Using UPET and PET-OMAD-S, the surface energy of 9 films that contain indium is calculated one candidate at a time until a value of 1.2 J/m² within 0.1 J/m² is found. Earlier calculations give the mean nearest-neighbour distance of every candidate, as listed in the following table.

\begin{tabular}{lrrr}
\hline
candidate & crystal structure & film & mean nearest-neighbour distance (Å) \\
\hline
In3SbAs2(100) & Imm2 & 4.5 Å & 2.636 \\
InN(11-20) & wurtzite & 3.5 Å & 2.053 \\
GaInN2(110) & I-42d & 6.8 Å & 1.945 \\
Ga2InSbP2(11-20) & P3m1 & 8.1 Å & 2.439 \\
GaIn2SbAs2(11-20) & P3m1 & 4.3 Å & 2.548 \\
Ga2InAs3(110) & Cmc2\_1 & 8.0 Å & 2.454 \\
Sc4InN5(100) & C2/m & 4.6 Å & 2.008 \\
In3As2P(11-20) & P3m1 & 6.4 Å & 2.580 \\
Ga2InBiAs2(11-20) & P3m1 & 4.3 Å & 2.513 \\
\hline
\end{tabular}

Among films that contain indium, a larger mean nearest-neighbour distance has mostly gone with a lower surface energy in earlier results. The choice of candidate is guided by this.

The surface energy of Ga2InSbP2(11-20), taken first, comes out as 0.5 J/m².

With the result too low, InN(11-20) is calculated next, as its mean nearest-neighbour distance of 2.053 Å is smaller. The value obtained is 1.2 J/m².

The crystal sought is thereby found, and no further candidates are examined.